Matching a wanted band gap among crystals that contain bromine

The search covers 11 crystals that contain bromine. The goal is a band gap of 1.27 eV, within 0.10 eV. One by one, candidates get an AM05 calculation in VASP. These calculations start from structures that were already relaxed with PBE. The mean atomic mass of every candidate is already known. The table lists it.

```
candidate                mean atomic mass (u)
CsRbPtBr3Cl3 (R3m)                         84
CsAlBrF2 (Imm2)                            56
K2BrCl (P4mm)                              48
CsTlBrF2 (Imm2)                            91
Bi3Sb4Br3 (C2/m)                          135
Rb2BrCl (P4mm)                             72
Cs4CaSn2PbBr12 (I4/mmm)                    99
CsInBrF2 (Imm2)                            73
Tl2BrCl (P4mm)                            131
CsGaBrF2 (Imm2)                            64
Cs2CaSnBr6 (P4/mmm)                        90
```

Earlier results for crystals that contain bromine show a pattern. Those with a higher mean atomic mass mostly have a smaller band gap. This guides the choice of the next candidate. We start with Rb2BrCl. The result is 4.05 eV. That is too high. So the next crystal should have a higher mean atomic mass. We pick Bi3Sb4Br3, with 135 u. It gives 0.00 eV. That falls short. Next is CsTlBrF2, whose mean atomic mass is lower at 91 u. The calculation yields 2.31 eV. Too high. Cs4CaSn2PbBr12 has a higher mean atomic mass, namely 99 u, so it comes next. It gives 1.33 eV. The result is within the tolerance of the target value. This crystal is the answer.